Finding the pressure that gives Ba2CuI2Cl4 (I4/mmm) a target mean nearest-neighbour distance

We look for the pressure that brings the mean nearest-neighbour distance of Ba2CuI2Cl4 (I4/mmm) to 2.6247 Å, with a tolerance of 0.0030 Å. Each run uses PET-OMat-S in UPET. Only the settings 0, 1, 2, 3 and 4 GPa are available for runs.

The first run, at 0 GPa, gives 2.6872 Å.

So far the result is too high. We know that pressure usually brings the atoms closer together. This tells us which side to search, and the next run uses 2 GPa, which gives 2.6518 Å.

A straight line through the two latest points meets the target at roughly 3.5 GPa. At 4 GPa, the nearest setting, the result is 2.6229 Å.

The value is within the tolerance, and the search ends after three runs.